**Search for the share of Mo replaced by W that yields a target band gap in MoS2 (R3m)**

The share of Mo replaced by W at which the band gap of MoS2 (R3m) reaches 0.994 eV, within 0.006 eV, is determined from r2SCAN calculations performed with Quantum ESPRESSO 7.5. The crystal structures were not relaxed in these calculations but taken from a prior relaxation with PBE+D3(BJ). Calculations were restricted to 0, 33.3, 66.7 and 100 %.

The first run, at 66.7 %, gives 0.976 eV. The result is too low. Since a single run does not indicate which direction to take, a further calculation at 0 % is made, yielding 0.879 eV. Since the previous step increased the deviation, a run on the opposite side, at 100 %, is performed and gives 0.996 eV. This result is within the tolerance, so the search was concluded. If the runs are interpolated, exactly 0.994 eV is reached at about 96.7 %.